The question addressed here is which of 10 crystals of three elements has an elastic constant C12 of 136.66 GPa, within 3.00 GPa. The elastic constant C12 is calculated for one candidate at a time with PET-OMat-S in UPET 0.3.1. Earlier calculations provide the volume per atom of each candidate, as listed in the following table.

```
candidate     structure  volume per atom (Å³)
LuCo3Ag2         P6/mmm                15.990
InAu6Sn           Fm-3m                19.363
Ga2PbH2           P-3m1                16.270
NiSiGe     half-Heusler                14.511
ScTaPd6          P4/mmm                15.778
Hf3Ga3Mo2      P6_3/mcm                17.663
Ti6ZnNi            Pm-3                15.598
Ni3Cu3Si2          R-3m                11.315
HfCuN2         I4_1/amd                11.573
NiCuRu             P3m1                12.343
```

The choice of candidates rests on earlier findings for crystals of three elements, according to which their volumes per atom and elastic constants C12 mostly vary in opposite directions.

The initial candidate, ScTaPd6, gives a value of 122.97 GPa. The value lies below the target. The next candidate is therefore NiSiGe, with a smaller volume per atom of 14.511 Å³, and its calculation yields 109.45 GPa. For NiSiGe, the result moved away from the target in spite of the rule of thumb. Evidently the volume per atom is not all that matters, and further candidates are considered. As the result is too low, HfCuN2 is chosen next, its volume per atom of 11.573 Å³ being smaller. It produces 184.46 GPa. Since the value exceeds the target, the search turns to a crystal with a larger volume per atom, namely NiCuRu (12.343 Å³). The result is 138.31 GPa. The result matches the target of 136.66 GPa, so this crystal is the one sought, found after four runs.